Dependence of the uniaxial stress of Tl2Ag2AsCl (Pmn2_1) on strain along [001] under uniaxial stress

Target: uniaxial stress of Tl2Ag2AsCl (Pmn2_1) equal to 0.254 GPa ± 0.050 GPa, varying the strain along [001] under uniaxial stress. Method: PET-MAD-S 1.6, run in UPET. Runs can be performed at -2, -1, +1 and +2 %, and at no other setting.

At -1 % the calculation yields -0.218 GPa. The setting +2 % is chosen next, since the value so far is too low and more stretching needs more tensile stress. The calculation at +2 % gives 0.494 GPa. A straight line through the two most recent runs puts the target at roughly +1.0 %. The next run uses +1 %, the closest possible setting, and yields 0.236 GPa. The result lies within the tolerance, so the search ends here.